## On the biaxial strain in the (0001) plane required for a prescribed mean nearest-neighbour distance of MoSn2 (P6_222)

Using the unnamed code at the PBEsol level, we search for the biaxial strain in the (0001) plane at which the mean nearest-neighbour distance of MoSn2 (P6_222) equals 2.8723 Å within 0.0010 Å. The set of settings at which runs were possible comprises -1.6, -0.8, 0, +0.8 and +1.6 % and no others.

A first calculation is made at -1.6 %, giving 2.8928 Å.
A result that is too high at the outermost setting leaves only one direction open. The subsequent run therefore used -0.8 %, for which the value was 2.8870 Å.
The straight line through the preceding two runs meets the target at roughly +1.23 %. At the nearest available setting, +1.6 %, the result is 2.8717 Å.
This falls within the tolerance, and the search is accordingly concluded.

A summary of all runs, arranged in the order in which they were made, is provided below.

\begin{tabular}{lr}
\hline
strain (\%) & mean nearest-neighbour distance (Å) \\
\hline
-1.6 & 2.8928 \\
-0.8 & 2.8870 \\
1.6 & 2.8717 \\
\hline
\end{tabular}